# The elastic constant C12 of crystals of space group P4/mmm that contain antimony: a targeted search

The question addressed here is which of 10 crystals of space group P4/mmm that contain antimony has an elastic constant C12 of 59.30 GPa, within 2.00 GPa. The elastic constant C12 is calculated with PET-MAD-S 1.6 in UPET 0.3.1, one candidate at a time.

The following table lists the volume per atom of the candidates, taken from earlier calculations.

```
candidate   volume per atom (Å³)
LaYSb2                    32.637
LiSb                      21.614
Ba2SbI                    44.127
Cs2AuSbI6                 43.253
Cs2AuSbBr6                36.262
Ba2InSbO6                 14.463
Sc2AlGaSb4                25.118
Cs2AuSbCl6                31.957
Pt5PbSb                   18.372
Cd2SbI                    29.063
```

Earlier results for crystals of space group P4/mmm that contain antimony show that those with a larger volume per atom mostly have a lower elastic constant C12. This guides the choice of candidates.

The first crystal calculated is Cd2SbI, with the result 48.77 GPa. With the value too low, Sc2AlGaSb4 is chosen next for its smaller volume per atom of 25.118 Å³. Its result is 58.37 GPa. Having reached the target after two runs, the search ends with this crystal.